Exercise: find the biaxial strain in the (010) plane for which the in-plane stress of TiVSi4 (Amm2) equals 2.70 GPa to within 0.60 GPa. We use PBEsol, as implemented in VASP. The allowed settings are -2.4, -1.2, +1.2 and +2.4 %, and no others.

A first calculation at −2.4 % yields −6.45 GPa. The value so far is too low. We know that more stretching needs more tensile stress. This tells us which side to search. The next setting is −1.2 %, and it gives −3.20 GPa. The linear estimate is +1.0 %. Of the available settings, +1.2 % is nearest. It yields 3.06 GPa. That is close enough to 2.70 GPa. No further run is needed.

The next table summarizes the runs described so far. They are listed in the order in which they were carried out.

```
strain (%),in-plane stress (GPa)
-2.4,-6.45
-1.2,-3.20
1.2,3.06
```